The question is which strain along [010] under uniaxial stress gives MgZnSiO4 (Imma) a uniaxial stress of −6.847 GPa, within 0.600 GPa. Runs at several settings with r2SCAN in VASP 6.6.1 answer it. For reference, the available settings are -2.4, -1.2, +1.2 and +2.4 %, and no others.

The first run, at +1.2 %, gives 3.076 GPa. It is known that more stretching needs more tensile stress. With the current value too high, the next setting to try is −2.4 %, which yields −6.882 GPa. The result meets the target within the tolerance, which ends the search after two runs. For reference, interpolating the results gives about −2.39 % as the setting for exactly −6.847 GPa.